Using r2SCAN in VASP, we calculate the effective electron mass of 11 crystals of space group Fm-3m one at a time until one reaches 0.51 mₑ, within 0.02 mₑ.

The next table collects the minimum direct gap for each candidate, as found in earlier calculations.

```
candidate   minimum direct gap (eV)
K2SnCl6                         3.0
Cs2AgBiCl6                      3.2
K2GeBr6                         0.9
K3P                             1.5
KNa2InF6                        5.5
Sr2ZrGeO6                       4.8
K2SnBr6                         1.6
ZrSn2PbO6                       2.2
Rb2TaNbO6                       2.1
Ca2ZrHfO6                       4.1
K2SnI6                          0.3
```

For crystals of space group Fm-3m, earlier results link a larger minimum direct gap to a larger effective electron mass in most cases. We let this steer the search. For K2SnCl6, our first candidate, the effective electron mass is 0.48 mₑ. That is too low, so we turn to a crystal with a larger minimum direct gap: Cs2AgBiCl6, with 3.2 eV. It gives 0.38 mₑ. Contrary to the rule of thumb, Cs2AgBiCl6 takes us further from the target. Clearly, the minimum direct gap is not all that counts. Since the value lies below the target, we move to a larger minimum direct gap and take Ca2ZrHfO6, at 4.1 eV. It yields 0.52 mₑ. So this is the crystal we want. The search takes three runs in total.